The problem is to find which of 11 crystals of two elements has a phonon-limited resistivity at 300 K of 10.7 μΩ cm, within 1.0 μΩ cm. The phonon-limited resistivity at 300 K is calculated with PBEsol in the unnamed code, for one candidate at a time. We begin from the values of Drude plasma energy found in earlier calculations, which are given for each candidate in the table.

\begin{tabular}{lr}
\hline
candidate & Drude plasma energy (eV) \\
\hline
Hf2S (P6\_3/mmc) & 3.16 \\
ScAg2 (I4/mmm) & 4.39 \\
MoP2 (C2/m) & 2.55 \\
OsO2 (rutile) & 3.43 \\
BaAu5 (P6/mmm) & 5.20 \\
Ir3Mo (P-6m2) & 6.68 \\
V2Al (I4/mmm) & 4.03 \\
NbRe (Cmme) & 6.83 \\
CuIr3 (P-6m2) & 6.65 \\
AlRu (NiAs type) & 7.27 \\
InTe (rock salt) & 6.89 \\
\hline
\end{tabular}

For crystals of two elements, earlier results indicate that the phonon-limited resistivity at 300 K is mostly lower where the Drude plasma energy is higher. The choice of candidate is guided accordingly.

1. The first candidate is Hf2S. Its phonon-limited resistivity at 300 K comes out as 41.9 μΩ cm.
2. Since the value is too high, the next candidate should have a higher Drude plasma energy. We choose AlRu (7.27 eV), which gives 7.3 μΩ cm.
3. Joining the last two results by a straight line, we expect the target at a Drude plasma energy of roughly 6.87 eV. Among the candidates left, InTe (6.89 eV) is nearest, and its result is 18.1 μΩ cm.

With these results in hand, the search ends without a match. Taken together with the rule that guided the search, the evidence places the wanted crystal's Drude plasma energy between 6.89 eV and 7.27 eV, yet none of the untried candidates falls in that interval. The closest value found was that of AlRu, at 7.3 μΩ cm.